# Choice of share of F replaced by Cl for a target effective electron mass in Cs2PtF6 (Fm-3m)

We look for the share of F replaced by Cl at which Cs2PtF6 (Fm-3m) has an effective electron mass of 1.750 mₑ, within 0.090 mₑ. The runs use r2SCAN in the unnamed code. Only the following settings are available for calculation: 0, 16.7, 83.3 and 100 %.

First run: 100 %, result 0.918 mₑ.

The first run lies at a limit of the range, and its result is too low. Only one direction is left. The run at 16.7 % gives 1.792 mₑ.

The deviation from the target 1.750 mₑ is within the tolerance. The search ends here.